This section searches 11 crystals that contain gallium for one whose bulk modulus is 195 GPa, within 7 GPa. Each candidate is calculated separately with SevenNet-0+D3(BJ) in SevenNet 0.13.0.

The table below lists the formation energy of each candidate as obtained in earlier calculations.

\begin{tabular}{lr}
\hline
candidate & formation energy (eV/atom) \\
\hline
GaTlBi2O6 (P-6m2) & -1.2734 \\
Y4AlGaIn4N10 (P2/m) & -0.8061 \\
Ga2In3Sb5 (C2) & -0.0521 \\
TaGaO4 (P2/c) & -2.5141 \\
GaInAs2 (R3m) & -0.2197 \\
Ga4Te2SeS (P3m1) & -0.4402 \\
ScGaCu2O4 (P-3m1) & -1.8697 \\
GaSBr (Pmmn) & -0.8355 \\
AlGaSbP (I2\_12\_12\_1) & -0.2477 \\
GaCuS2 (Ama2) & -0.6076 \\
Al4GaInN6 (Pm) & -1.0797 \\
\hline
\end{tabular}

Previous results for crystals that contain gallium show formation energy and bulk modulus varying in opposite directions in most cases, those with a higher formation energy having a lower bulk modulus. This was used to direct the search.

The first candidate is GaTlBi2O6, with a calculated bulk modulus of 130 GPa. To raise the result, a candidate with a lower formation energy is selected: ScGaCu2O4 (-1.8697 eV/atom), giving 138 GPa. The result lies below the target, so TaGaO4, whose formation energy is lower at -2.5141 eV/atom, is calculated next. It yields 194 GPa. This crystal is therefore the one sought.